The density of Sc5InN6 (C2/m) as a function of biaxial strain in the (100) plane

The aim is to find the biaxial strain in the (100) plane that brings the density of Sc5InN6 (C2/m) to 5.142 g/cm³, to within 0.007 g/cm³. Calculations use WC in SIESTA 5.4.2. We can run at -1, -0.5, 0, +0.5 and +1 % only.

First, at 0 %: 5.108 g/cm³. So far the result is too low. Given that stretching a crystal usually lowers its density, -1 % is the natural next step, and it gives 5.183 g/cm³. Next, a linear estimate: about -0.45 %. The nearest available setting is -0.5 %, and it gives 5.146 g/cm³. That is close enough to the target of 5.142 g/cm³, and the search stops here.